## Search among crystals that contain zinc for a target mean nearest-neighbour distance

The task is to find which of 8 crystals that contain zinc has a mean nearest-neighbour distance of 1.9680 Å, to within 0.0200 Å. The mean nearest-neighbour distance is calculated for one candidate at a time with PBEsol in CP2K 2026.2.

The candidates and their known mean atomic masses are listed below.

```
candidate    structure  mean atomic mass (u)
Ca2ZnGe3H2          Pm                    46
ZnHgTeSe          P3m1                   118
Zn7CdTe2S6        P3m1                    64
ZnGa2GeN4        I-42m                    42
ZnCd3TeSe2S         Cm                    90
ZnNi3C           Pm-3m                    51
Zn2GeSnO6           R3                    42
MgZn2O3           P3m1                    34
```

Earlier results for crystals that contain zinc show that those with a higher mean atomic mass mostly have a larger mean nearest-neighbour distance. This guides the choice of candidates.

Starting with ZnCd3TeSe2S, the mean nearest-neighbour distance comes out at 2.5100 Å. The value exceeds the target. We therefore moved to MgZn2O3, whose mean atomic mass is lower at 34 u, and obtained 1.9753 Å. This crystal meets the requirement, and no further candidates need checking.